Among 14 crystals of space group P-6, I looked for one with a density of states near the Fermi level of 0.191 states/eV per atom (within 0.020 states/eV per atom), calculating candidates one by one with r2SCAN in VASP 6.6.1. These values refer to structures relaxed beforehand with PBE.

The mean atomic mass of each candidate is already known and is listed below.

| candidate | mean atomic mass (u) |
|---|---|
| Ca3Hg3As2P | 100 |
| Co3W3Si2Ge | 95 |
| Ba2CuS3 | 72 |
| Mn6AlBSb | 54 |
| Pt6SiGeSn | 154 |
| Pd6SiGeSn | 95 |
| Ti3Co3Si2Ge | 50 |
| Hf6AlBSb | 137 |
| Ti6GaBSb | 54 |
| Ni3Ir3Si2Ge | 98 |
| Ti3Ir3Si2Ge | 94 |
| Sr3Hg3As2P | 116 |
| Ba3Hg3As2P | 133 |
| CuPb2S3 | 96 |

The choice of the next candidate is guided by earlier results for crystals of space group P-6, in which a higher mean atomic mass mostly coincided with a lower density of states near the Fermi level.

The first candidate is Ti3Ir3Si2Ge, with a calculated density of states near the Fermi level of 0.657 states/eV per atom. Since the result is above the target, I chose a crystal with a higher mean atomic mass, namely Hf6AlBSb (137 u), which gave 0.398 states/eV per atom. The value is too high. Moving to a higher mean atomic mass, the next candidate was Pt6SiGeSn, with 154 u, and it gave 0.181 states/eV per atom. At 0.181 states/eV per atom, Pt6SiGeSn satisfies the target of 0.191 states/eV per atom, after three runs in total.